# Search over strain along [001] under uniaxial stress for a chosen density of CoIrRu (Imm2)

Calculations with PBE in VASP 6.6.1 were used to find at which strain along [001] under uniaxial stress the density of CoIrRu (Imm2) came to 15.104 g/cm³, within 0.009 g/cm³. The available settings were limited to -2.4, -1.6, -0.8 and 0 %, and no runs were made at other values.

Starting at 0 %, the calculation returned 14.979 g/cm³. It was known that stretching a crystal usually lowers its density. As the value was too low, −0.8 % was chosen next, and it gave 15.041 g/cm³.

From the last two runs, a linear estimate placed the target at roughly −1.61 %. The nearest setting available was −1.6 %, which gave 15.102 g/cm³. With this value inside the tolerance, the search was complete after three runs.